The question considered here is which biaxial strain in the (010) plane gives Al3In2P4N (Cm) a volume per atom of 19.765 Å³, to within 0.050 Å³. It is answered with PBEsol calculations carried out in SIESTA. The set of settings at which calculations were possible is limited to -2, -1, 0, +1 and +2 %.

The starting point is 0 %, for which the calculation returns 20.147 Å³. Given that the present result is too high, and given that stretching a crystal usually gives it more volume, the appropriate next setting is −1 %. It gives 19.882 Å³. The last step moved the value in the right direction but not far enough, so the next calculation goes further, to −2 %. It gives 19.627 Å³. The search ends without a suitable setting. Although 19.765 Å³ lies between the results for −2 % and −1 %, which are adjacent among the available settings, both fall outside the tolerance. Of these, −1 % comes closest, giving 19.882 Å³, and a straight line between the two results would reach the target near −1.5 %.